This search looks for the pressure that gives Zr3TiO8 (P-4m2) a volume per atom of 10.41 Å³ ± 0.02 Å³. The runs are made with PET-OMAD-S in UPET 0.3.1. Runs are possible only at 0, 2.5, 5, 7.5 and 10 GPa.

At 7.5 GPa, the first calculation gives 10.34 Å³. So far the value is too low. It is known that pressure lowers the volume per atom. This points to 5 GPa as the next setting. The result is 10.46 Å³. The target 10.41 Å³ is bracketed by two neighbouring settings, 5 GPa and 7.5 GPa. Both results lie outside the tolerance. So no setting is found. The closest is 5 GPa, which gives 10.46 Å³. Linear interpolation suggests about 6.0 GPa.